This page records a search among 12 crystals that contain phosphorus for an elastic constant C33 of 489.6 GPa (tolerance 9.0 GPa). Calculations were done one by one with r2SCAN+D3(BJ) in GPAW. Earlier calculations already give the mean nearest-neighbour distance for all candidates. Here they are:

| candidate | mean nearest-neighbour distance (Å) |
|---|---|
| GaAlP2 (P-4m2) | 2.36 |
| Al3BAs2P2 (P3m1) | 2.25 |
| NaHgP (P6_3mc) | 2.63 |
| GaP (wurtzite) | 2.36 |
| AlP (wurtzite) | 2.36 |
| NaSnP (P6_3mc) | 2.71 |
| PBr3 (P6_3) | 2.25 |
| GaBP2 (P-4m2) | 2.11 |
| BP (wurtzite) | 1.95 |
| InP (wurtzite) | 2.54 |
| AlGaInP3 (P3m1) | 2.39 |
| PI3 (P6_3) | 2.48 |

In earlier results for crystals that contain phosphorus, the elastic constant C33 is mostly lower when the mean nearest-neighbour distance is larger. This trend guides the choice.

1. I started with Al3BAs2P2, which gives 225.1 GPa.
2. Too low. I moved to BP, whose mean nearest-neighbour distance is smaller at 1.95 Å, and got 488.5 GPa.

This crystal fits the target within the tolerance, and I stopped the search after two runs.